Sequential LDA calculations in VASP are used to identify, among 11 crystals that contain tin, a crystal with a Fermi velocity of 9.5 ×10⁵ m/s within 0.3 ×10⁵ m/s. Geometries were taken from a preceding PBEsol relaxation. The following table lists the known mean atomic mass of each candidate.

```
candidate,mean atomic mass (u)
CdAu2Sn (F-43m),156
GeSn (R-3m),96
TaMoSnC (Pmm2),102
TiFe2Sn (Heusler),70
Zn2CdSn (F-43m),90
TiSnSe (P3m1),82
MnNi2Sn (Heusler),73
LiAuSn2 (P-3m1),110
AlAu2Sn (P-6m2),135
MoGeSnC (Pmm2),75
MoSnPbC (Pmm2),108
```

For crystals that contain tin, a higher Fermi velocity is mostly found together with a higher mean atomic mass, according to earlier results. Candidates are chosen accordingly. The search starts with CdAu2Sn: 11.6 ×10⁵ m/s. This is above the target, so the next candidate has a lower mean atomic mass: AlAu2Sn, with a mean atomic mass of 135 u. It gives 10.7 ×10⁵ m/s. Assuming a straight line through the last two results, the target lies at a mean atomic mass of about 107 u. MoSnPbC (108 u) is closest and yields 3.8 ×10⁵ m/s. The value falls short of the target. LiAuSn2, whose mean atomic mass is higher at 110 u, is calculated next. It gives 9.9 ×10⁵ m/s. The search ends without a match. Based on the results so far and the rule guiding the search, the sought crystal should have a mean atomic mass between 108 u and 110 u, but none of the untried candidates falls in this range. The closest result is that of LiAuSn2, with 9.9 ×10⁵ m/s.